This search covers 15 crystals that contain gallium. The target is a minimum direct gap of 1.491 eV, within 0.090 eV. r2SCAN calculations in VASP 6.6.1 are run for one candidate at a time. The geometries used here come from an earlier relaxation with PBEsol. Below, the candidates are listed with their known mean atomic mass.

| candidate | mean atomic mass (u) |
|---|---|
| AlGaCu2O4 (P-3m1) | 36.0 |
| AlGaS3 (R-3c) | 38.6 |
| Ga2In3AsP4 (Imm2) | 68.3 |
| Al5GaP6 (P31m) | 32.5 |
| Ga3InO6 (R3) | 42.0 |
| Ga2CS (R3m) | 45.9 |
| Sc3GaO6 (R3) | 30.1 |
| AlGa2BN4 (Cm) | 29.2 |
| GaInCu2O4 (P-3m1) | 47.0 |
| AlGaInN3 (P3m1) | 42.3 |
| MgGa2GeN4 (I-4) | 36.6 |
| Ga2B2PN3 (Amm2) | 29.3 |
| AlGaIn2Se6 (R3) | 80.0 |
| LuGa2InO6 (P-3m1) | 52.5 |
| Y2Ga5N7 (R-3m) | 44.6 |

For crystals that contain gallium, earlier results link the mean atomic mass and the minimum direct gap. Where the mean atomic mass is higher, the minimum direct gap is mostly smaller. This guides the selection.

We start with Sc3GaO6. The calculation gives 5.032 eV. The result exceeds the target. So we choose Ga2In3AsP4, whose mean atomic mass is higher at 68.3 u. Its result is 1.024 eV. The result falls short of the target. So we choose GaInCu2O4, whose mean atomic mass is lower at 47.0 u. Its result is 1.469 eV. This is the crystal that was looked for. No further candidates need to be checked.